# The biaxial strain in the (001) plane required for a prescribed minimum direct gap in Ge2BiSbTe5 (Cm)

At which biaxial strain in the (001) plane does Ge2BiSbTe5 (Cm) attain a minimum direct gap of 0.444 eV within 0.005 eV? I address this question with HSE06 in VASP 6.6.1. Before these calculations, I relaxed the crystal structures with a different method, r2SCAN. Calculations were feasible at -2.25, -1.5, -0.75 and 0 % and at no other setting.

The initial run at -2.25 % gives a value of 0.479 eV. My first result, obtained at one limit of the settings, exceeded the target. With only one direction left to explore, I ran -0.75 % next and obtained 0.403 eV. A linear estimate from the last two points gives about -1.56 %. I therefore run at -1.5 %, the nearest available setting, and get 0.442 eV. The result agrees with 0.444 eV within the tolerance, which concluded the search. In total I made three runs.